For OsGe (P2_13), the aim is a mean nearest-neighbour distance of 2.457 Å, within 0.001 Å, by adjusting the biaxial strain in the (111) plane. Each run is calculated with PBE in VASP. No settings other than -0.8, 0, +0.8 and +1.6 % were accessible to the calculations.

The initial run at 0 % yields 2.460 Å.

The value so far is too high. Since stretching a crystal usually moves its atoms apart, the next setting is −0.8 %, which gives 2.457 Å. The search thus ends after two runs, the target of 2.457 Å being met within the tolerance.